A search by effective electron mass among crystals of space group Cm

The task is to find, among 10 crystals of space group Cm, one with an effective electron mass of 0.334 mₑ, within 0.010 mₑ. Candidates are calculated one by one with PBE in SIESTA.

Earlier calculations give the minimum direct gap of each candidate:

| candidate | minimum direct gap (eV) |
|---|---|
| MgZnSn2O6 | 1.435 |
| Bi2Sb2Te3Se3 | 0.484 |
| Al6SbAs3P2 | 1.197 |
| HfTa2PbSe8 | 0.828 |
| ScAl2GaO6 | 3.558 |
| YScIn2N4 | 1.011 |
| Cs2BrClO6 | 3.707 |
| ScAlIn4N6 | 0.908 |
| Ga5InP6 | 1.064 |
| LuAlGa2O6 | 2.427 |

Among crystals of space group Cm, earlier results link the two properties. When the minimum direct gap is larger, the effective electron mass is mostly larger. The choice follows this.

For Bi2Sb2Te3Se3, the first candidate, the calculation gives 0.139 mₑ. The value falls short. The choice moves to a larger minimum direct gap: Al6SbAs3P2, at 1.197 eV. It gives 0.340 mₑ. This crystal matches the target 0.334 mₑ. The search stops after two runs.